### Screening crystals of four elements for a chosen Young's modulus

With MACE-MPA-0 in MACE 0.3.16, the Young's modulus of 9 crystals of four elements is calculated in turn to find one within 7 GPa of 226 GPa.

Earlier calculations supply the following values of mean nearest-neighbour distance:

```
candidate    structure  mean nearest-neighbour distance (Å)
Ti3Co3SiGe2      P-62m                                 2.45
KYHf2O6          Fm-3m                                 2.22
Ca2AlAuO4       P4/mmm                                 2.16
YTlSeS             R3m                                 2.91
CsBaI2Cl        P4/mmm                                 3.49
Li2ZnSnS4          I-4                                 2.39
SrAl2SnO6           R3                                 1.97
CaLa2HfZn4        R-3m                                 3.02
Sr6Si2SO          C2/m                                 2.73
```

In earlier results for crystals of four elements, mean nearest-neighbour distance and Young's modulus mostly move in opposite directions, a larger mean nearest-neighbour distance coming with lower values of Young's modulus. The next candidate is chosen accordingly.

1. Calculated first, Ti3Co3SiGe2 gives 189 GPa.
2. The value is too low, so KYHf2O6 is tried next for its smaller mean nearest-neighbour distance of 2.22 Å. It gives 223 GPa.

This crystal is the one looked for, found after two runs.